# Locating the pressure at which Ni7Si2Ge2 (P3m1) attains a given density

The aim here is to find the pressure for which Ni7Si2Ge2 (P3m1) has a density of 7.83 g/cm³, within 0.02 g/cm³, using PET-OMat-S calculations in UPET. Runs are limited to 0, 2, 4, 6 and 8 GPa, and no intermediate settings are available.

Starting at 0 GPa, we obtain 7.69 g/cm³. Physically, pressure raises the density. As the value so far is too low, the next run was made with 4 GPa, which yields 7.86 g/cm³. As the target lies between what was found at 0 GPa and at 4 GPa, the search continues at 2 GPa, which gives 7.78 g/cm³. The target of 7.83 g/cm³ falls between the results obtained for 2 GPa and 4 GPa, two adjacent settings, and both miss it by more than the tolerance. The search therefore ends with 4 GPa as the closest setting, at 7.86 g/cm³. A straight line through the two results reaches the target near 3.2 GPa.